Calculations with PBE in GPAW, one candidate at a time, are to find which of 14 crystals of space group Immm that contain oxygen has a band gap of 3.625 eV within 0.100 eV. The table below lists the formation energy of every candidate, taken from earlier calculations.

| candidate | formation energy (eV/atom) |
|---|---|
| Zr3HfO8 | -3.42 |
| Ge3PbO8 | -1.32 |
| HfTi3O8 | -3.09 |
| HfSiSn2O8 | -2.21 |
| Mg2ZnO3 | -2.22 |
| ZrHf2O6 | -3.39 |
| Si2GeSnO8 | -1.98 |
| PdPb2O3 | -0.73 |
| TaNbV2O8 | -2.51 |
| Mg4CdO5 | -2.29 |
| HfTiV2O8 | -2.69 |
| Sr2CuO3 | -2.05 |
| ZrHf2Si4SnO16 | -2.59 |
| GePb3O8 | -0.97 |

For crystals of space group Immm that contain oxygen, earlier results show that a higher formation energy mostly goes with a smaller band gap, and this guides the choice.

First, TaNbV2O8 is calculated, giving 0.000 eV. This result is too low, so a crystal with a lower formation energy is taken next: ZrHf2O6, with a formation energy of -3.39 eV/atom. It gives 3.501 eV. A straight line through the last two results puts the target at a formation energy of about -3.42 eV/atom. Of the crystals left, Zr3HfO8 comes nearest, at -3.42 eV/atom, and gives 3.606 eV. With this value inside the tolerance, the search is complete after three runs.